The question is which of 10 crystals that contain bismuth has a maximum zone-centre phonon frequency without LO shift of 363.35 cm⁻¹, within 10.00 cm⁻¹. I calculated the maximum zone-centre phonon frequency without LO shift for one candidate at a time, with LDA in CP2K.

For all candidates, the mean atomic mass is known beforehand:

| candidate | mean atomic mass (u) |
|---|---|
| In2CuBiSe2 (I-4m2) | 110 |
| Al3BiAsP (Imm2) | 66 |
| Bi2Sb2Te3S3 (R3m) | 114 |
| Al3GaBiAs3 (R3m) | 73 |
| Bi3Sb (Pm) | 187 |
| In2BiSb (P4mm) | 140 |
| ScAlBi2O6 (P-6m2) | 59 |
| SnBiSbTe4 (P2_1/m) | 137 |
| AlIn5Bi6 (P-4m2) | 155 |
| AlInBi2 (R3m) | 140 |

For crystals that contain bismuth, earlier results link the two properties in opposite directions. Those with a higher mean atomic mass mostly have a lower maximum zone-centre phonon frequency without LO shift. I picked candidates on that basis.

The first candidate is Bi3Sb. Its maximum zone-centre phonon frequency without LO shift comes out as 125.77 cm⁻¹.

The value is too low. Next came SnBiSbTe4, with a lower mean atomic mass of 137 u. That gives 154.31 cm⁻¹.

That is too low. So the next candidate has a lower mean atomic mass: Bi2Sb2Te3S3, at 114 u. It gives 239.76 cm⁻¹.

A straight line through the last two results puts the target at a mean atomic mass of about 81 u. Al3GaBiAs3 comes nearest among those left, at 73 u. It gives 370.15 cm⁻¹.

So this is the crystal that meets 363.35 cm⁻¹.